The question addressed here is at which share of Al replaced by In the Debye temperature of AlP (zinc blende) reaches 538.1 K, within 10.0 K. It is answered by PBEsol calculations in GPAW 26.7.0. Runs can be performed at 0, 25, 50, 75 and 100 % and at no other settings.

Starting at 25 %, the calculation returns 437.7 K. The value falls short of the target. Since one run does not indicate the direction of change, a second calculation is made at 50 %. It gives 375.3 K. The value moved away from the target. Reversing direction, the run at 0 % gives 533.6 K. The target, 538.1 K, is thus reached within the tolerance after three runs.